The aim is a crystal with a longitudinal speed of sound of 2.32 km/s, within 0.10 km/s, chosen from 12 crystals that contain lithium. Candidates are calculated one by one with PET-MAD-S 1.6 in UPET 0.3.1.

I start from the mean nearest-neighbour distance of the candidates, which is known from earlier calculations:

| candidate | structure | mean nearest-neighbour distance (Å) |
|---|---|---|
| LiZn5 | P-62m | 2.66 |
| Rb2LiAu3 | P-3m1 | 3.05 |
| Li2BrCl | P4/mmm | 2.65 |
| Li6MoO6 | R-3 | 1.91 |
| LiAgGeS3 | P2_1 | 2.29 |
| LiGaPdH6 | P-31c | 1.78 |
| RbLi2Au3 | P-3m1 | 2.77 |
| Cs4LiAgBi2 | C2/m | 3.35 |
| Li4Zn4SbP3 | P-43m | 2.52 |
| LiAlAg2 | Heusler | 2.72 |
| LiIn2Ir | Heusler | 2.80 |
| Li4AgBr5 | R-3m | 2.76 |

For crystals that contain lithium, I know from earlier results that the longitudinal speed of sound mostly falls as the mean nearest-neighbour distance rises. Where I need a lower longitudinal speed of sound, I pick a candidate whose mean nearest-neighbour distance is larger.

To begin, I calculate Li2BrCl and obtain a longitudinal speed of sound of 4.51 km/s. Too high, then. I move to Cs4LiAgBi2, whose mean nearest-neighbour distance is larger at 3.35 Å, and get 1.99 km/s. The result is too low. The next candidate should have a smaller mean nearest-neighbour distance, so I take Rb2LiAu3, with 3.05 Å, and obtain 2.26 km/s. That is within the tolerance, so this is the crystal I was looking for.